Screening crystals that contain cadmium for a target elastic constant C11

Among 9 crystals that contain cadmium, one with an elastic constant C11 of 76.4 GPa, within 3.0 GPa, is sought. The elastic constant C11 is obtained with PET-OMAD-S in UPET, one candidate per run.

The following values of the volume per atom come from earlier calculations on the candidates.

| candidate | structure | volume per atom (Å³) |
|---|---|---|
| CsCdSb | P4/nmm | 35.26 |
| Mg2Zn2CdSe5 | I-4m2 | 24.96 |
| ZnBe2Cd3Se5S | P3m1 | 22.67 |
| Ga2CdSe4 | I-4 | 25.27 |
| Cd2HgSeS2 | P3m1 | 26.02 |
| Al2CdTe4 | P-42m | 31.67 |
| Cd3Ag3AsP2 | P-6 | 18.58 |
| K4CdP2 | R-3m | 35.02 |
| BaCdWMoO8 | I-4 | 14.31 |

The candidates are crystals that contain cadmium. For such crystals that contain cadmium, earlier results link a larger volume per atom with a lower elastic constant C11 in most cases. The choice relies on this link.

1. The first calculation, for Mg2Zn2CdSe5, yields an elastic constant C11 of 83.7 GPa.
2. The result is too high, so the next candidate has a larger volume per atom: Cd2HgSeS2, at 26.02 Å³. It gives 82.0 GPa.
3. To bring the value down, Al2CdTe4 is calculated next, with a larger volume per atom of 31.67 Å³. It yields 48.6 GPa.

No remaining candidate has a volume per atom between 26.02 Å³ and 31.67 Å³, which is where the results and the search rule place the wanted crystal. The search therefore ends without a match after three runs. Of the crystals computed, Cd2HgSeS2 came closest, with 82.0 GPa.